The question here is which of 8 films that contain aluminium has an electron affinity of 3.2 eV, within 0.1 eV. The electron affinity is calculated for one candidate at a time with PW91 in VASP. The structures used here were relaxed beforehand with PBE, a separate method from the one used for the properties. The table below lists the band gap of each candidate, as known from earlier calculations.

| candidate | crystal structure | film | band gap (eV) |
|---|---|---|---|
| LaAlO3(100) | I4/mcm | 10.8 Å | 3.76 |
| Al3SbAs2(010) | Imm2 | 18.8 Å | 0.62 |
| Sc5AlN6(100) | C2/m | 6.7 Å | 0.47 |
| GaAlAs2(100) | Pmn2_1 | 8.1 Å | 1.55 |
| LiAlO2(11-20) | R-3m | 12.7 Å | 3.58 |
| Al2O3(001) | C2/m | 22.0 Å | 2.82 |
| AlN(10-10) | wurtzite | 5.4 Å | 2.50 |
| Ga3AlAs4(010) | Cm | 10.2 Å | 0.84 |

Earlier results for films that contain aluminium indicate that a larger band gap mostly goes with a smaller electron affinity, and the workflow uses this to choose among the candidates. The first candidate is LiAlO2(11-20), whose electron affinity comes out as 2.3 eV. With the last result too low, AlN(10-10) is chosen next for its smaller band gap of 2.50 eV. Its calculation gives 3.2 eV. This crystal is therefore the one the search was looking for, and the search ends after two runs.